**Candidate selection for a required energy of the first bright exciton among crystals that contain nitrogen**

Which of 15 crystals that contain nitrogen has an energy of the first bright exciton of 2.81 eV, within 0.09 eV? Candidates are calculated one by one, using HSE06+BSE in VASP. The geometries used here are those obtained from an earlier relaxation with HSE06+D3.

The refractive index at 589 nm with excitons of each candidate is known from earlier calculations and is listed below.

| candidate | refractive index at 589 nm, with excitons |
|---|---|
| AsNF2 (Cmc2_1) | 1.78 |
| PNF2 (Cmc2_1) | 1.60 |
| CuC2N3 (Cmcm) | 2.25 |
| H4CSN2 (P-42_1m) | 1.84 |
| H4CSN2 (Pmc2_1) | 1.97 |
| H4CN2O (P2_1/c) | 1.63 |
| H4CSN2 (Pnma) | 1.99 |
| CuCN (P6mm) | 2.47 |
| AsPN2F4 (Cm) | 1.68 |
| TeH4CN2 (P2_1/c) | 1.99 |
| AgCN (P6mm) | 2.13 |
| H4CN2O (P-42_1m) | 1.66 |
| AgC2N3 (Cmcm) | 2.03 |
| H4SeCN2 (Pnma) | 2.01 |
| H4CSN2 (P2_1/c) | 1.80 |

Past results for crystals that contain nitrogen suggest that a higher refractive index at 589 nm with excitons mostly means a lower energy of the first bright exciton, and this is used to guide the search.

1. Starting with H4CN2O (P2_1/c), the energy of the first bright exciton comes out at 4.78 eV.
2. The value exceeds the target. We therefore moved to CuC2N3, whose refractive index at 589 nm with excitons is higher at 2.25, and obtained 3.32 eV.
3. From the last two results, a linear estimate puts the target at a refractive index at 589 nm with excitons of roughly 2.47. Among those left, CuCN is nearest with 2.47. It yielded 2.77 eV.

That identifies the crystal sought. The search is complete after three runs.